# Searching crystals that contain aluminium for a given Young's modulus

Using MACE-MPA-0+D3(BJ) in MACE, we calculate the Young's modulus of 16 crystals that contain aluminium one after the other until one reaches 78.12 GPa within 7.00 GPa. For each candidate, the formation energy is already known from previous calculations. The table collects these values.

```
candidate	formation energy (eV/atom)
AlIn7O12 (P1)	-1.93
AlGaIn8Sb10 (Cm)	-0.05
ScAl2InSe6 (Cm)	-0.94
GaAlAs2 (P3m1)	-0.37
AlInBAs2P (C222_1)	-0.03
Zn2Al2GaInO8 (C2/m)	-2.30
NbAlSi2O8 (I-4m2)	-2.83
Y2Al2InN5 (R3m)	-1.07
AlIn2Si3C3N3 (P31m)	-0.40
Al5SbAs4 (R3m)	-0.34
Al2SbAs (R3m)	-0.22
Al4SbAsP2 (R3m)	-0.37
Al4Ga2SbAs3P2 (P1)	-0.38
AlGa2Sb3 (P3m1)	-0.10
LuYAl2O6 (P-3m1)	-3.51
Lu2AlGaO6 (P-6m2)	-3.29
```

The choice of the next candidate follows a trend seen in earlier results for crystals that contain aluminium: a higher formation energy mostly comes with a lower Young's modulus.

A first calculation, for Al4SbAsP2, returns 91.14 GPa. The value lies above the target. We therefore choose AlGa2Sb3, with a higher formation energy of -0.10 eV/atom, and obtain 67.35 GPa. Drawing a straight line through the two latest results, we expect the target at a formation energy of roughly -0.22 eV/atom. Al2SbAs, with -0.22 eV/atom, lies nearest among the rest. It yields 74.86 GPa. With this crystal the search reaches its goal. It takes three runs in all.